The thickness of a film with (001) faces that brings AgCl (rock salt) to a chosen ionisation energy

Which thickness of a film with (001) faces puts the ionisation energy of AgCl (rock salt) at 5.59 eV, allowing 0.01 eV either way? Runs with LDA in GPAW provide the answer. The crystal structures were relaxed beforehand with PBEsol. The calculations could be run only at 5.4, 10.9, 16.3 and 21.8 Å.

We start at 5.4 Å. The result is 5.97 eV. The first result, from an end of the range, was too high. All remaining settings lie on one side of it. The next choice is 10.9 Å. That run returns 5.70 eV.

That was the right direction, just too short a step. So we push on to 16.3 Å. The result is 5.62 eV. The change went the right way without arriving. So the next run moves on to 21.8 Å. It returns 5.59 eV. This result is close enough to the target of 5.59 eV. The search is over after four runs.